Sought is the one among 15 crystals that contain tin whose minimum direct gap equals 1.56 eV within 0.10 eV. Each candidate is calculated in turn with PBEsol using GPAW 26.7.0.

From earlier calculations, the formation energy of every candidate is already known, as listed below.

```
candidate	formation energy (eV/atom)
TiSnF6 (Fm-3m)	-2.96
Tl2SnF6 (P-3m1)	-2.22
ZrSnPb2O6 (Fm-3m)	-1.99
Sr2ZrSnO6 (P4/m)	-2.86
CsSnI2Cl (Pmmm)	-1.22
SiGeSn2O8 (P3m1)	-1.58
SiGeSnO6 (P1)	-1.92
Ge2SnTe2Se (Cm)	-0.19
GeSnCO (R3m)	0.00
Hf2SnPbO6 (P4/mmm)	-2.47
HfSnO4 (I4_1/a)	-2.59
Sr3ZrSn2O9 (Cmmm)	-2.65
Si4Ge5Sn (Imm2)	0.04
SnS2 (Fd-3m)	-0.45
BaTi2SnO6 (Imm2)	-2.76
```

In earlier results for crystals that contain tin, those with a higher formation energy were mostly the ones with a smaller minimum direct gap. This is used to pick the next candidate. For BaTi2SnO6, the first candidate, the result is 1.84 eV. For Hf2SnPbO6, chosen for its higher formation energy of -2.47 eV/atom after a result that was too high, the calculation gives 1.97 eV. Contrary to the rule of thumb, the result for Hf2SnPbO6 is further from the target. The formation energy alone does not settle the matter, and the search proceeds. For ZrSnPb2O6, chosen for its higher formation energy of -1.99 eV/atom after a result that was too high, the calculation gives 2.45 eV. Against the rule of thumb, ZrSnPb2O6 moved the result away from the target. Clearly the formation energy is not the only factor, and the search goes on. Since the result is too high, the next candidate has a higher formation energy. CsSnI2Cl, with -1.22 eV/atom, gives 1.60 eV. The target of 1.56 eV is met within the tolerance by this crystal, and no further candidates are needed.